The goal is a volume per atom of 11.408 Å³ for Sc2SiGeO7 (Cm), within 0.060 Å³. The setting varied is the pressure. Calculations use PBE in ABINIT. Only the settings 0, 4, 8 and 12 GPa are available for runs.

The first run is at 4 GPa. It gives 11.922 Å³. The current value is too high. It is known that pressure lowers the volume per atom. The search therefore moves to 8 GPa, which gives 11.597 Å³. The linear estimate through the two latest points is 10.3 GPa. Rounded to an available setting, this is 12 GPa. The calculation there gives 11.279 Å³. The search ends without a match. The settings 8 GPa and 12 GPa are adjacent, and their results bracket the target of 11.408 Å³. Neither is close enough. The nearest result is 11.279 Å³, from 12 GPa. Interpolating linearly between them gives about 10.4 GPa.